Here's the question. At what pressure does the volume per atom of LaLuAl2O6 (P-3m1) reach 11.708 Å³, within 0.040 Å³? We answer it with PET-OMat-S+D3(BJ) calculations in UPET 0.3.1. The choices are 0, 3, 6, 9 and 12 GPa. Those are the only settings we can run.

Let's begin at 0 GPa. We get 12.297 Å³. Our value is too high. Because pressure lowers the volume per atom, the next step is 3 GPa. It gives 12.083 Å³. Put a straight line through those two points. The target sits at roughly 8.3 GPa. We run 9 GPa, the nearest setting, and get 11.707 Å³. That is inside the tolerance. We end the search after three runs.